### Search among crystals that contain nitrogen for a crystal with the wanted effective hole mass

We are looking for a crystal with an effective hole mass of 1.049 mₑ, give or take 0.050 mₑ, among 10 crystals that contain nitrogen. Each candidate is calculated in turn with PBE, using GPAW.

For each candidate, the band gap from previous calculations is listed below.

```
candidate,structure,band gap (eV)
B2PN,P-4m2,0.5
YIn2N3,Immm,0.3
Si2GeN4,R3m,2.5
Al4N3F3,C2,2.9
Hf5GeN8,R-3m,0.6
AlGaIn2N4,Pm,0.8
Si9Ge3N16,P1,3.7
Cs2CdFeSi6N6,Fm-3m,1.7
ScAlN2,R-3m,0.8
La4S3N2,Pnnm,1.2
```

Previous results suggest that, for crystals that contain nitrogen, the effective hole mass is mostly larger where the band gap is larger. Candidates are picked with this in mind.

A first run on YIn2N3 returns an effective hole mass of 0.458 mₑ. Since that is too low, Cs2CdFeSi6N6 is run next for its larger band gap (1.7 eV). It gives 0.849 mₑ. The last two results, joined by a straight line, point to a band gap of about 2.4 eV. Running Si2GeN4 (2.5 eV), the nearest remaining, gives 0.859 mₑ. Below target, hence a candidate with a larger band gap: Al4N3F3, with 2.9 eV, giving 1.988 mₑ. Search ended with nothing in range. To reach 1.049 mₑ, the crystal would need a band gap somewhere between 2.5 eV and 2.9 eV, judging by the results so far and the rule we have followed. No untried candidate falls there. Best result: 0.859 mₑ, for Si2GeN4.